We searched for the biaxial strain in the (010) plane at which the mean nearest-neighbour distance of LaLuTaNbO8 (P2) equals 1.9815 Å to within 0.0010 Å. All runs used r2SCAN as implemented in VASP. The accessible settings are restricted to -2, -1, 0, +1 and +2 %.

The starting point was +1 %, which gave 1.9916 Å.

So far the result is too high. It is known that stretching a crystal usually moves its atoms apart. The search therefore moves to -1 %. There the value is 1.9777 Å.

The last two runs define a straight line that meets the target at roughly -0.5 %. The nearest setting we could use was 0 %, and it gave 1.9846 Å.

The search ends without a suitable setting. The neighbouring settings -1 % and 0 % bracket the target of 1.9815 Å. Both results lie outside the tolerance. The nearer result is 1.9846 Å, obtained at 0 %. Linear interpolation places the target at about -0.4 %.

A complete record of the runs, in the order in which they were made, is given in the table below.

```
strain (%)  mean nearest-neighbour distance (Å)
1                                        1.9916
-1                                       1.9777
0                                        1.9846
```